Which of the crystals that contain nitrogen has the required band gap

Using VASP 6.6.1 at the G0W0@PBE level, we looked for a crystal among 14 crystals that contain nitrogen whose band gap is 4.842 eV, within 0.100 eV, one calculation at a time. Relaxation of the structures had been done with PBEsol ahead of these runs. Each candidate's mean atomic mass, already known, is given below.

| candidate | structure | mean atomic mass (u) |
|---|---|---|
| Ti2N2O | Cmc2_1 | 28 |
| LiNO2 | Imm2 | 13 |
| YSc2AlN4 | P2/m | 33 |
| Ga2B2PN3 | P3m1 | 29 |
| AlN | zinc blende | 20 |
| ScBN2 | Pmc2_1 | 21 |
| AlGaB2N4 | P3m1 | 22 |
| Sc3AlIn2N6 | P3m1 | 40 |
| BeSiN2 | I-42d | 16 |
| YInN2 | R-3m | 58 |
| ScAl3N4 | P-43m | 23 |
| ScAl2InN4 | P3m1 | 34 |
| Sr2BIN2 | R-3m | 57 |
| ScAl2InN4 | P4mm | 34 |

Among earlier results for crystals that contain nitrogen, those with a higher mean atomic mass mostly have a smaller band gap, which guides the choice here. We began with YInN2, which gives 2.332 eV. The value is too low, so the next candidate, ScAl2InN4 (P4mm), has a lower mean atomic mass (34 u). It yields 1.875 eV. The result for ScAl2InN4 (P4mm) moved away from the target, against the rule of thumb, so the mean atomic mass is not all that counts. The search continues. Since the value falls short, we chose LiNO2, with a lower mean atomic mass of 13 u, and obtained 5.549 eV. A linear estimate from the last two points suggests a mean atomic mass near 17 u. The closest remaining candidate is BeSiN2, at 16 u, giving 5.053 eV. A straight line through the last two results puts the target at a mean atomic mass of about 17 u. Of those left, AlN comes nearest (20 u), and it gives 4.782 eV. This crystal matches the target of 4.842 eV, and the search stops.